### The shear modulus of crystals of four elements: a screening study

The search covers 10 crystals of four elements, with a target shear modulus of 49 GPa and a tolerance of 2 GPa. The shear modulus of one candidate at a time is calculated with SevenNet-0 in SevenNet. For each candidate, the volume per atom from previous calculations is given in the table below.

| candidate | structure | volume per atom (Å³) |
|---|---|---|
| CoNiAsP | P-3m1 | 13.10 |
| Al3GaCd2S8 | C2 | 23.45 |
| Hf2TaVO8 | Cmm2 | 12.19 |
| MgZnCd2S4 | R3m | 23.84 |
| TaWCN | P3m1 | 10.93 |
| TiTaVN3 | P-6 | 10.77 |
| RbNaBeF4 | P6_3 | 17.13 |
| PdPt3SiGe3 | Pm | 16.45 |
| Al2Ga2SbP3 | Pm | 22.55 |
| ZrVIrSi2 | I-4m2 | 15.54 |

The choice of candidates follows a trend seen in earlier results for crystals of four elements, where a larger volume per atom mostly goes with a lower shear modulus.

For RbNaBeF4, the first candidate, the shear modulus comes out as 10 GPa. The result is too low. The next candidate, TiTaVN3, has a smaller volume per atom (10.77 Å³) and gives 68 GPa. A linear estimate based on the last two results points to a volume per atom of about 12.85 Å³, and CoNiAsP, the nearest remaining candidate at 13.10 Å³, yields 31 GPa. Drawing a straight line through the two latest results gives a volume per atom of roughly 11.97 Å³. Among the candidates left, Hf2TaVO8 (12.19 Å³) is closest and gives 48 GPa. This matches the target within the tolerance, so this crystal is the one sought.